For Al2BN3 (P3m1), find the pressure at which the density comes to 3.33 g/cm³ within 0.01 g/cm³. Each run is a calculation with PBEsol in GPAW. At settings other than 0, 2, 4, 6 and 8 GPa, no runs are possible.

Run one is made at 8 GPa and gives 3.38 g/cm³. Here the value is too high. It is known that pressure raises the density, so 4 GPa is chosen next. The run gives 3.32 g/cm³. That result is close enough to the target of 3.33 g/cm³, and the search stops after two runs.